Task: find the biaxial strain in the (0001) plane that brings the minimum direct gap of AlN (wurtzite) to 4.11 eV (tolerance 0.02 eV). Method: LDA, program: Elk 10.4.9. Before these calculations, the structures were relaxed with r2SCAN. Only the following settings are available for calculation: -0.75, 0, +0.75 and +1.5 %.

First run: 0 %, result 4.26 eV.

Too high. To find the direction, a second run follows at +1.5 %, with the result 3.95 eV.

The linear estimate from the last two runs is about +0.73 %. The next run is at the nearest setting, +0.75 %, and gives 4.10 eV.

The result lies within the tolerance, and the search stops here, after three runs.